Tuning the net spin moment per atom of Fe (bcc) through the thickness of a film with (001) faces

The question is at which thickness of a film with (001) faces the net spin moment per atom of Fe (bcc) reaches 2.503 μB, within 0.020 μB. It is answered by PBEsol calculations in Quantum ESPRESSO. Runs can be performed at the following settings only: 4.3, 7.2, 10.1 and 12.9 Å.

A starting run at 4.3 Å yields 2.803 μB. Too high a value was returned by the first run, made at an extreme setting. This left settings on a single side, of which 7.2 Å was taken next. It gave 2.631 μB. The value moved toward the target without reaching it. Going further, to 10.1 Å, gives 2.500 μB. The target of 2.503 μB is reached within the tolerance. No further settings were tried.